Among 11 crystals of four elements, one with a shear modulus of 34.21 GPa (tolerance 4.00 GPa) is sought. Candidates are calculated one after the other with PET-OMat-S in UPET 0.3.1.

Previous calculations have established the mean nearest-neighbour distance of each candidate. These values are collected here.

| candidate | structure | mean nearest-neighbour distance (Å) |
|---|---|---|
| Zr4Nb2C3N3 | Pm | 2.263 |
| NiPdPtSi6 | Imm2 | 2.402 |
| Zn2Hg4Te3Se3 | Pm | 2.656 |
| Ta2NbCrP4 | Pmn2_1 | 2.463 |
| Sc2AlGaO6 | R3 | 1.965 |
| Mg2ZrHfS6 | R3 | 2.530 |
| TiPt7Si5Ge3 | Pm | 2.476 |
| Cr2AlGaO6 | R3 | 1.934 |
| Sc3AlInN5 | C2/c | 2.177 |
| Ta3V2CrC6 | P-6 | 2.027 |
| InCuTeS | I2_12_12_1 | 2.466 |

Among crystals of four elements, a larger mean nearest-neighbour distance has mostly gone together with a lower shear modulus in earlier results. The search uses this as a guide.

For Sc3AlInN5, the first crystal calculated, the result is 124.64 GPa.

That is above the target, so we choose Zn2Hg4Te3Se3, whose mean nearest-neighbour distance of 2.656 Å is larger. It gives 15.18 GPa.

A straight line through the last two results places the target at a mean nearest-neighbour distance of about 2.573 Å. The closest remaining candidate is Mg2ZrHfS6 (2.530 Å), which gives 29.97 GPa.

From a linear estimate through the last two results, the target lies near a mean nearest-neighbour distance of 2.494 Å. The closest remaining candidate is TiPt7Si5Ge3, at 2.476 Å, which gives 44.26 GPa.

The search ends here without a match. Based on the results so far and the rule that guided the search, the wanted crystal should have a mean nearest-neighbour distance between 2.476 Å and 2.530 Å, but none of the untried candidates falls in that range. The closest result came from Mg2ZrHfS6, at 29.97 GPa.